Search over biaxial strain in the (010) plane for a target mean nearest-neighbour distance of K8LiAlP4 (C2/m)

It is to be determined at which biaxial strain in the (010) plane the mean nearest-neighbour distance of K8LiAlP4 (C2/m) is 2.8772 Å, with a tolerance of 0.0009 Å. SevenNet-l3i5 calculations in SevenNet are used for this. Runs are possible at 0, +0.5, +1 and +1.5 % and at no other settings.

A first run was made at +0.5 %, giving 2.8709 Å. With the value so far being too low, the search is moved towards +1.5 %, because stretching a crystal usually moves its atoms apart. This run gives 2.8832 Å. The linear estimate based on the last two runs is about +1.01 %. Since +1 % is the nearest available setting, it was chosen, giving 2.8770 Å. As the target is reached within the tolerance, the search is stopped. Three runs were made in all.